Finding the crystal among sheets that contain selenium with the wanted electron affinity

The task is to pick out, from 10 sheets that contain selenium, one with an electron affinity of 4.62 eV within 0.03 eV. The candidates are calculated singly with PBE+D4 in VASP. For the geometry, we relied on structures relaxed earlier with PBE+D3(BJ).

Here is the band gap of every candidate, as found in earlier calculations.

| candidate | form | band gap (eV) |
|---|---|---|
| Bi2Te2Se | 3 layers | 0.373 |
| Ga2SeS | 2 layers | 1.751 |
| BiSb3Te4Se2 | single layer | 0.700 |
| In3Se2S | 2 layers | 1.191 |
| GaSe | single layer | 2.031 |
| Bi4Te3Se3 | 2 layers | 0.536 |
| Sb2Se3 | 2 layers | 0.734 |
| P2Se3 | 2 layers | 1.594 |
| Bi2Sb2Te3Se3 | single layer | 0.716 |
| In2SeS | 2 layers | 1.263 |

Previous calculations on sheets that contain selenium show a pattern: where the band gap is larger, the electron affinity is mostly smaller. This steers our choice.

We began with Sb2Se3, whose electron affinity comes out at 4.22 eV. The result is below the target, so the next pick has a smaller band gap. That is Bi2Te2Se, with 0.373 eV, and it gives 4.63 eV. With 4.63 eV, Bi2Te2Se meets the target, and the search ends after two runs.